**Target band gap of Ca3SbN (Pm-3m): determination of the pressure**

Target: a band gap of 1.45 eV for Ca3SbN (Pm-3m), within 0.01 eV, set by pressure. Runs use GLLB-SC in GPAW 26.7.0. The structures used here are those relaxed with PBEsol. Runs can be performed at 0, 1.5, 3 and 4.5 GPa and at no other setting.

Starting at 0 GPa gives 1.62 eV. With the first run at an extreme setting giving too high a value, the search can continue on one side only. It continues with 1.5 GPa, which gives 1.56 eV. A linear estimate from the last two runs puts the target near 4.2 GPa. The closest setting available is 4.5 GPa, which gives 1.43 eV. The results at 1.5 GPa and 4.5 GPa bracket the target. A run at 3 GPa, between them, gives 1.49 eV. Between the neighbouring settings 3 GPa and 4.5 GPa, the results pass the target 1.45 eV without either coming within the tolerance. Setting 4.5 GPa comes closest, with 1.43 eV. By linear interpolation the target would be reached at about 4.0 GPa.